Among 11 crystals that contain indium, we look for a minimum direct gap of 2.784 eV, allowing 0.100 eV. Candidates are calculated one after another with GLLB-SC in GPAW 26.7.0. The geometries used here come from earlier relaxations with r2SCAN.

The mean atomic mass is already known for each candidate and is listed below.

\begin{tabular}{lr}
\hline
candidate & mean atomic mass (u) \\
\hline
InTlS2 (R-3m) & 96 \\
AlGaInN3 (P2\_1) & 42 \\
In2Se3 (I4\_1md) & 93 \\
ScInCu2O4 (P-3m1) & 44 \\
AlIn2As3 (I-4m2) & 80 \\
ScInO3 (P3m1) & 42 \\
AlInAsP (R3m) & 62 \\
KHf2InO6 (P4/mmm) & 61 \\
InAlSb2 (R3m) & 96 \\
YSc2InO6 (R3) & 39 \\
AlGa2InAs4 (Pm) & 73 \\
\hline
\end{tabular}

Since earlier results for crystals that contain indium mostly pair a higher mean atomic mass with a smaller minimum direct gap, we choose candidates accordingly. The first result, for AlIn2As3, is 0.911 eV. Since the value falls short, we try KHf2InO6, whose mean atomic mass is lower at 61 u. It gives 1.859 eV. The value is too low, and ScInCu2O4, having a lower mean atomic mass of 44 u, is therefore examined. It gives 2.739 eV. With this result the crystal meets the target of 2.784 eV, and we stop after three runs.